**Searching films that contain sulfur for a target ionisation energy**

Here the question is which of 13 films that contain sulfur gives an ionisation energy of 4.944 eV. A deviation of 0.080 eV is allowed. The ionisation energy is calculated candidate by candidate, using PBE in VASP 6.6.1. Each candidate's band gap comes from an earlier calculation. The table gathers these values.

```
candidate,crystal structure,film,band gap (eV)
Pb3Se2S(001),Immm,13.0 Å,0.978
SnPb2SeS2(11-20),P3m1,4.3 Å,1.427
Zn2CdSe2S(010),Cm,4.1 Å,2.279
BaAg2S2(11-20),P-3m1,8.8 Å,1.074
MgS(10-10),P6_3mc,10.5 Å,0.337
CdHg4S5(100),I-4m2,8.5 Å,0.847
Na2S(010),Pnma,6.5 Å,1.796
Mg2TeS(010),Cm,4.3 Å,3.000
Mg2SeS(11-20),R3m,6.2 Å,2.729
AgBiS(010),Pnma,4.4 Å,0.488
Y2Al2SO5(11-20),–,"11 Å, S at the surface",3.248
Zn2Cd2HgS5(11-20),R3m,8.1 Å,1.522
PbS(10-10),P6_3mc,10.7 Å,0.843
```

For films that contain sulfur, earlier results link two properties. When the band gap is larger, the ionisation energy is mostly higher. The search follows this trend. The search begins with Y2Al2SO5(11-20). The ionisation energy is 7.381 eV. That is too high. So the next crystal should have a smaller band gap. The choice is PbS(10-10), with a band gap of 0.843 eV. It gives 4.962 eV. The value lies within the tolerance. The crystal we wanted has been found.